The task is to find, among 9 crystals with the bcc structure, a crystal whose elastic constant C11 is 552.86 GPa within 20.00 GPa. Calculations with AM05 in SIESTA 5.4.2 treat one candidate after another. The table lists the mean nearest-neighbour distance of every candidate, taken from earlier calculations.

```json
[
  {"candidate": "Mo", "mean nearest-neighbour distance (Å)": 2.7115},
  {"candidate": "Na", "mean nearest-neighbour distance (Å)": 3.6252},
  {"candidate": "Cr", "mean nearest-neighbour distance (Å)": 2.4366},
  {"candidate": "Ta", "mean nearest-neighbour distance (Å)": 2.8414},
  {"candidate": "W", "mean nearest-neighbour distance (Å)": 2.7334},
  {"candidate": "In", "mean nearest-neighbour distance (Å)": 3.2464},
  {"candidate": "Sc", "mean nearest-neighbour distance (Å)": 3.1476},
  {"candidate": "Li", "mean nearest-neighbour distance (Å)": 2.9695},
  {"candidate": "Mg", "mean nearest-neighbour distance (Å)": 3.0769}
]
```

For crystals with the bcc structure, previous calculations show a trend: as the mean nearest-neighbour distance rises, the elastic constant C11 mostly falls. A larger mean nearest-neighbour distance therefore suggests a lower elastic constant C11. For Mo, calculated first, the result is 498.65 GPa. Since the value falls short of the target, Cr follows, with a smaller mean nearest-neighbour distance of 2.4366 Å. It yields 557.03 GPa. That settles the search: this crystal is the one wanted.